To determine the thickness of a film with (001) faces at which Na3AsS4 (P-42_1c) attains an ionisation energy of 6.712 eV, within 0.020 eV, a series of HSE06@PBE calculations was carried out in GPAW. All calculations start from geometries that had been relaxed with PBE. Only the settings 7.2, 10.8, 14.4 and 18 Å can be examined, as the runs are restricted to these values.

A first run at 14.4 Å produces 6.671 eV. The value is too low, but the direction of the required change is not yet known. A calculation at 7.2 Å gives 6.988 eV. The results at 7.2 Å and 14.4 Å bracket the target. A run at 10.8 Å, which lies between them, gives 6.717 eV. That result falls within the tolerance, which brought the search to an end.